Goal: find the share of Se replaced by Te at which PtSe2 (CdI2 type) has a density of 10.291 g/cm³ (±0.010 g/cm³). All runs used PBE+D3(BJ) in VASP. Runs are only available at 0, 16.7, 50, 83.3 and 100 %.

The first run, at 16.7 %, gives 9.947 g/cm³.

Too low, but one run can't show which way to move. A second run at 83.3 %: 10.253 g/cm³.

That moved the right way but too little. At 100 % I get 10.325 g/cm³.

There is no setting that hits 10.291 g/cm³. It falls between the results of the adjacent settings 83.3 % and 100 %, both outside the tolerance. Closest: 100 %, with 10.325 g/cm³. By linear interpolation the target corresponds to about 92 %.

The runs described above, in order:

```
share replaced (%),density (g/cm³)
16.7,9.947
83.3,10.253
100,10.325
```